Problem: at which biaxial strain in the (0001) plane does the strain normal to the plane of Mg2ZnCd4S7 (R-3m) reach 1.51 %, within 0.10 %? Calculations with PBE in the unnamed plane-wave code answer this. Runs can be carried out at -2, -1, +1 and +2 % and at no other setting.

At +1 %, the first run yields -0.73 %. The value so far is too low. Since a crystal that is stretched in a plane usually gets thinner across it, the next run uses -2 %. It gives 1.49 %. The tolerance is met, so no further run is needed.